Looking among crystals that contain oxygen for a set band gap

One at a time, 13 crystals that contain oxygen are calculated with PBE+D3(BJ) in VASP until one has a band gap of 6.2 eV, within 0.2 eV. The structures used here were relaxed in advance at the LDA level. The table lists the mean atomic mass of each candidate, which is already known.

```
candidate	mean atomic mass (u)
Zn3SnO4 (C2/m)	47.4
Na2SO4 (Fddd)	20.3
CaZnO2 (P-4m2)	34.4
Na2H2SeO (Pm)	23.8
ZnSnO2 (P-4m2)	54.0
ZnCuO2 (P-4m2)	40.2
Sr2CuBrO2 (R-3m)	58.4
Ge2N2O (Cmc2_1)	37.9
ZnCdO2 (P-4m2)	52.4
MgSiO3 (R-3)	20.1
Al2O3 (C2/m)	20.4
MgZn3O4 (C2/m)	35.6
Si3GeO8 (C2)	23.7
```

In earlier results for crystals that contain oxygen, the band gap was mostly smaller where the mean atomic mass was higher. This rule, limited to crystals that contain oxygen, informs the selection. Starting with Ge2N2O, the result is 2.9 eV. Since the value is too low, MgSiO3 (R-3) is chosen for its lower mean atomic mass of 20.1 u. Its result is 6.5 eV. A straight line through the last two results puts the target at a mean atomic mass of about 21.6 u. Of those left, Al2O3 comes nearest (20.4 u) and gives 4.9 eV. The result falls short. Choosing a lower mean atomic mass leads to Na2SO4 (20.3 u), which gives 5.5 eV. Nothing suitable turned up in four runs. The guiding rule, applied to the results to date, places the mean atomic mass between 20.1 u and 20.3 u. No untested candidate lies in that interval. The closest value was that of MgSiO3 (R-3), at 6.5 eV.